At which biaxial strain in the (001) plane does BiF3 (Pnma) have a volume per atom of 14.66 Å³, within 0.01 Å³? The calculations below, done with PBE in VASP 6.6.1, answer this. Runs are possible only at -4.5, -3, -1.5 and 0 %.

Run one, at 0 %: 14.83 Å³. The value so far is too high. Since stretching a crystal usually gives it more volume, the next run was -3 %, which gave 14.70 Å³. A linear estimate through the last two runs gives about -3.9 %. -4.5 % is the nearest setting there, with 14.66 Å³. This lies within the tolerance of the target, which ends the search.